**Screening crystals that contain magnesium by shear modulus**

The question now is which of 12 crystals that contain magnesium has a shear modulus of 45.5 GPa, to within 2.0 GPa. I calculate the shear modulus with PBE in VASP, one candidate at a time.

From earlier calculations I already know the volume per atom of each candidate:

```
candidate             volume per atom (Å³)
MgNi3C (Pm-3m)                      11.146
MgHgTe2 (P6_3mc)                    35.636
MgPbSeS (Pmm2)                      26.534
Mg4Te3Se (P3m1)                     32.456
Mg3SnSe4 (Pm-3m)                    22.936
CaMg2As2 (P-3m1)                    23.718
Mg3Cd3TeSe2S3 (P31m)                27.496
MgZn2CdTe4 (Cm)                     32.332
MgZnSnO4 (Imma)                     11.838
MgZnO2 (I-42d)                      12.272
Mg3ZnO4 (P-43m)                     12.235
MgCdO2 (P4/mmm)                     12.025
```

Among crystals that contain magnesium, a larger volume per atom has mostly gone with a lower shear modulus in earlier results, so I let that steer the search.

To begin, I calculate MgPbSeS and obtain a shear modulus of 20.6 GPa. Too low, then. I move to MgZnO2, whose volume per atom is smaller at 12.272 Å³, and get 43.4 GPa. The result is too low. The next candidate should have a smaller volume per atom, so I take MgNi3C, with 11.146 Å³, and obtain 58.0 GPa. That is too high, so I turn to a crystal with a larger volume per atom: Mg3ZnO4, at 12.235 Å³. It gives 46.0 GPa. This is near enough to 45.5 GPa, and I take this crystal as the one sought.